Objective: an in-plane stress of −2.6 GPa ± 0.2 GPa for Si4GeSn3 (P3m1), reached by adjusting the biaxial strain in the (0001) plane. Method: PBEsol, run in VASP 6.6.1. Calculations are restricted to the settings -1.6, -0.8, +0.8 and +1.6 %.

A first run at +0.8 % gives a value of 1.2 GPa. Status: the value is too high. It is known that more stretching needs more tensile stress. Setting −0.8 % lies on the side this indicates, and its result is −1.2 GPa. Fitting a straight line to the last two results puts the target near −1.73 %. A run at −1.6 %, the nearest available setting, yields −2.5 GPa. The search ends here, since the result is close enough to the target. Total: three runs.

The table below lists all runs described above, in the order in which they were made.

```
strain (%)  in-plane stress (GPa)
0.8                           1.2
−0.8                         −1.2
−1.6                         −2.5
```